Which of 9 crystals of space group R3m has a density of states near the Fermi level of 0.228 states/eV per atom, to within 0.020 states/eV per atom? We calculate the density of states near the Fermi level for one candidate at a time, using rSCAN in GPAW 26.7.0. The calculations were done on structures relaxed beforehand with a separate method, r2SCAN.

The table below gives the mean atomic mass of each candidate, which is known in advance.

```
candidate   mean atomic mass (u)
Al3AsSe3                      56
AlCu2Pt                       87
NbWSiC                        79
AlGaAsN                       46
TaWSiC                       101
CoNiPt2Si2                    94
Ga2AsN                        57
AlCu2Ag                       65
TiWSiC                        68
```

For crystals of space group R3m, earlier results indicate that mean atomic mass and density of states near the Fermi level mostly rise together: those with a higher mean atomic mass tend to have a higher density of states near the Fermi level. We let this steer the search.

Beginning with CoNiPt2Si2, we find 0.310 states/eV per atom. We are above the target and therefore move to a lower mean atomic mass. For AlCu2Pt, at 87 u, we find 0.232 states/eV per atom. The result meets the condition, so this is the crystal sought, found after two runs.